Worked exercise: from a list of 11 crystals of space group Cm, identify one with a minimum optical phonon frequency of 55.53 cm⁻¹, give or take 2.00 cm⁻¹. The calculations use SevenNet-0+D3(BJ) in SevenNet 0.13.0 and are done one by one. The table below gives the mean nearest-neighbour distance of each candidate, taken from earlier calculations.

| candidate | mean nearest-neighbour distance (Å) |
|---|---|
| Lu2AlGaO6 | 1.96 |
| Sc2Sb2Te3Se3 | 2.78 |
| Sc2Cd3SnO8 | 2.09 |
| In3Se2S | 2.59 |
| Ga2In2SeS3 | 2.40 |
| ZnSnO2 | 2.09 |
| Si4SN4O | 1.74 |
| Sc2AlGaO6 | 1.93 |
| La2SiGeO7 | 1.82 |
| Sc2SiGeO7 | 1.76 |
| Y2SiGeO7 | 1.79 |

In earlier results for crystals of space group Cm, those with a larger mean nearest-neighbour distance have mostly had a lower minimum optical phonon frequency, so we choose candidates with this in mind.

The search opens with Sc2Cd3SnO8, which gives 35.78 cm⁻¹. The target has not been reached, and so the next choice is La2SiGeO7, with a smaller mean nearest-neighbour distance (1.82 Å). This gives 55.19 cm⁻¹. That matches the target of 55.53 cm⁻¹, so this crystal is the one sought.